The aim is the strain along [11-20] under uniaxial stress that brings the density of MoS2 (P6_3/mmc) to 4.96 g/cm³, within 0.01 g/cm³. Calculations with GFN1-xTB in tblite 0.8.0 answer this. Runs exist for -1.5, -0.75, +0.75 and +1.5 % and for no other setting.

A first run at +1.5 % gives 4.89 g/cm³. The current value is too low, and stretching a crystal usually lowers its density. Accordingly, +0.75 % is tried next and yields 4.91 g/cm³.

Continuing in the same direction to -1.5 % gives 4.98 g/cm³, as the last step was not large enough. A straight line through the last two runs reaches the target at about -0.86 %. The nearest available setting, -0.75 %, gives 4.96 g/cm³. This meets the target within tolerance, which ends the search.